### Which of the crystals that contain indium has the wanted elastic constant C33

Which of 12 crystals that contain indium has an elastic constant C33 of 48.3 GPa, within 8.0 GPa? The elastic constant C33 is calculated for one candidate at a time, with MACE-MPA-0+D3(BJ) in MACE.

The mean nearest-neighbour distance of every candidate is known from earlier calculations. Here they are.

```
candidate	structure	mean nearest-neighbour distance (Å)
AlIn7Te2Se3S3	P3m1	2.63
In2CdSnO6	P-3m1	2.13
ScInO3	R-3c	2.07
AlInO3	R3m	1.99
Ba2InSbO6	P4/mmm	2.20
Al5InP6	P3m1	2.37
AlInCdO4	R3m	2.00
AlIn3Bi4	P3m1	2.85
Ga3In5Se8	P3m1	2.60
Sc2GaInO6	R3	2.02
Ga2In2Bi3As	R3m	2.71
In2SeS	R3m	2.60
```

Earlier results for crystals that contain indium help here. In these, the elastic constant C33 is mostly lower when the mean nearest-neighbour distance is larger.

The first candidate is Ba2InSbO6. Its elastic constant C33 comes out as 194.2 GPa.

The result is above the target. We pick a crystal with a larger mean nearest-neighbour distance. This is AlIn7Te2Se3S3, at 2.63 Å. It gives 34.9 GPa.

The value is too low. A smaller mean nearest-neighbour distance should help, so we try Ga3In5Se8 (2.60 Å). It gives 46.6 GPa.

This crystal fits. The search stops here.